For CuScO2 (R-3m), which biaxial strain in the (11-20) plane brings the volume per atom to 13.649 Å³, within 0.040 Å³? We calculate it with HSE06, using VASP. Any run has to use one of 0, +1.5, +3 and +4.5 %. Settings in between are not available.

The first calculation is at 0 %, and it gives 12.871 Å³. The value so far is too low. Since stretching a crystal usually gives it more volume, the next setting to try is +3 %, and it gives 13.389 Å³. Fit a straight line to the last two results and the target lands at roughly +4.5 %. At +4.5 %, the nearest setting, we get 13.671 Å³. The result matches 13.649 Å³ within the tolerance, which ends the search after three runs.